Biaxial strain in the (111) plane as a control parameter for the density of Ge (diamond)

The density of Ge (diamond) was calculated with VASP 6.6.1 at the r2SCAN level for several values of the biaxial strain in the (111) plane, until a value of 5.19 g/cm³ was reached within 0.01 g/cm³. The search is limited to the values -0.75, 0, +0.75 and +1.5 %, at which calculations can be performed.

The first calculation, performed at 0 %, yielded 5.28 g/cm³. The value obtained so far was too high. Since stretching a crystal usually lowers its density, the search moved to +0.75 %, which gave 5.21 g/cm³. The last step went in the right direction but not far enough, so +1.5 % was tried next. It gave 5.15 g/cm³. The search ends without a suitable setting. The target of 5.19 g/cm³ lies between the results for the neighbouring settings +0.75 % and +1.5 %, but neither of them is within the tolerance. The closest result, 5.21 g/cm³, is obtained with +0.75 %. Linear interpolation between the two results places the target at approximately +1.00 %.

The table below gives all of the preceding runs, arranged in the order of their execution.

```
strain (%),density (g/cm³)
0,5.28
0.75,5.21
1.5,5.15
```